Maximum gap near the Fermi level as the selection criterion among arsenic-doped crystals that contain sulfur

The target was a maximum gap near the Fermi level of 1.4 eV, within 0.1 eV, among 11 arsenic-doped crystals that contain sulfur. Calculations used PBE in the unnamed plane-wave code, one candidate at a time. The table below records the change in volume per atom of each candidate, taken from earlier calculations.

| candidate | crystal structure | defect | change in volume (%) |
|---|---|---|---|
| NaBiS2 | R-3m | As-doped, cell of 28 atoms | 0.73 |
| Al2S3 | P6_1 | As-doped, cell of 30 atoms | 1.50 |
| ZnCd2S3 | Imm2 | As-doped, cell of 30 atoms | 0.89 |
| Sc4Se2SO3 | C2 | As-doped, cell of 40 atoms | 0.05 |
| ZnCd3SeS3 | Pmm2 | As-doped, cell of 32 atoms | 0.79 |
| MnS | R-3m | As-doped, cell of 28 atoms | 0.04 |
| Ga4GeS8 | C2/m | As-doped, cell of 39 atoms | -1.61 |
| Pb4TeSeS2 | R3m | As-doped, cell of 32 atoms | -0.85 |
| Ag3SbS3 | R3c | As-doped, cell of 42 atoms | -0.66 |
| Cd2SeS | Pm | As-doped, cell of 32 atoms | -0.11 |
| Pb4SeS3 | R-3m | As-doped, cell of 32 atoms | -0.25 |

Earlier results for arsenic-doped crystals that contain sulfur showed that those with a larger change in volume per atom mostly had a larger maximum gap near the Fermi level. This trend guided the choice of candidates.

Candidate 1, As-doped Sc4Se2SO3, gave a maximum gap near the Fermi level of 0.4 eV. Below target, so the search moved to a larger change in volume per atom: As-doped ZnCd2S3 (0.89 %) gave 1.0 eV. Linear estimate of the change in volume per atom at the target: about 1.45 %. Nearest remaining candidate: As-doped Al2S3 (1.50 %). Result: 1.4 eV. It matched 1.4 eV within the tolerance, which identified it as the crystal looked for. The search took three runs.